**Finding a crystal with the wanted ionisation energy among films that contain chlorine**

Using LAK in VASP, I went through 11 films that contain chlorine one at a time to find one with an ionisation energy of 7.5 eV, allowing 0.1 eV. The geometries came from an earlier relaxation with PBEsol.

The band gap of each candidate was already known from earlier calculations:

<table>
<tr><th>candidate</th><th>crystal structure</th><th>film</th><th>band gap (eV)</th></tr>
<tr><td>RbCl(110)</td><td>CsCl type</td><td>13.7 Å</td><td>5.2</td></tr>
<tr><td>NaCl(110)</td><td>rock salt</td><td>4.0 Å</td><td>5.2</td></tr>
<tr><td>LiCl(001)</td><td>rock salt</td><td>7.7 Å</td><td>6.7</td></tr>
<tr><td>AgBi2S3Cl(010)</td><td>P2_1/m</td><td>7.9 Å</td><td>1.3</td></tr>
<tr><td>LiAg2BrCl2(11-20)</td><td>P3m1</td><td>7.7 Å</td><td>2.8</td></tr>
<tr><td>Al2Ga2SbP2Cl3(100)</td><td>–</td><td>10 Å, Sb at the surface</td><td>1.8</td></tr>
<tr><td>BaPbH2Cl2(100)</td><td>–</td><td>9 Å, Pb at the surface</td><td>2.6</td></tr>
<tr><td>Mg2AsCl(11-20)</td><td>R3m</td><td>8.7 Å</td><td>1.4</td></tr>
<tr><td>BaCaH2Cl2(100)</td><td>–</td><td>9 Å, Ca at the surface</td><td>4.5</td></tr>
<tr><td>BaSrH2Cl2(100)</td><td>–</td><td>9 Å, Sr at the surface</td><td>4.6</td></tr>
<tr><td>PbCl2(100)</td><td>Pnma</td><td>15.1 Å</td><td>3.4</td></tr>
</table>

Among films that contain chlorine, earlier results showed band gap and ionisation energy mostly rising together: a larger band gap usually meant a higher ionisation energy. This guided the choice.

I started with Mg2AsCl(11-20), which gave 5.5 eV. The result was below the target, so the next candidate needed a larger band gap. I chose LiCl(001) (6.7 eV), which gave 7.5 eV. The result was within the tolerance, so the search among the crystals ended here after two runs.